Question: which of the 9 crystals of space group R-3 has a volume per atom of 10.893 Å³, within 0.700 Å³? I calculate the volume per atom with PBE in CP2K 2026.2, one candidate at a time. The candidates with their known mean atomic mass:

| candidate | mean atomic mass (u) |
|---|---|
| TaPb2BiO6 | 90 |
| SnPb6Te7 | 161 |
| InTlF6 | 54 |
| V2InTlO6 | 52 |
| Li2TaNbSe6 | 76 |
| SnPb6S7 | 113 |
| SnPb6Se7 | 137 |
| Ir3RuO8 | 67 |
| LiNbF3 | 31 |

My choice follows earlier results for crystals of space group R-3, in which a higher mean atomic mass mostly came with a larger volume per atom.

1. I start with V2InTlO6: 24.803 Å³.
2. Since the value is too high, I pick LiNbF3, whose mean atomic mass is lower at 31 u. Result: 11.135 Å³.

It matches 10.893 Å³ within the tolerance, so this is the crystal I wanted.